We want the pressure at which NaBrF (I4/mmm) has a mean nearest-neighbour distance of 2.264 Å, within 0.001 Å. The calculations for this are done with LDA in SIESTA. Only the settings 0, 1.5, 3 and 4.5 GPa can be used for the runs, so we have to pick from this list.

At 4.5 GPa, the first calculation gives 2.234 Å. The value so far is too low. Since pressure usually brings the atoms closer together, the next run uses 1.5 GPa, and it gives 2.253 Å. With a straight line through the two latest results, we expect the target near -0.2 GPa. The nearest setting we have is 0 GPa, and there we get 2.264 Å. This is close enough to 2.264 Å: 0 GPa gives 2.264 Å. In total, we made three runs.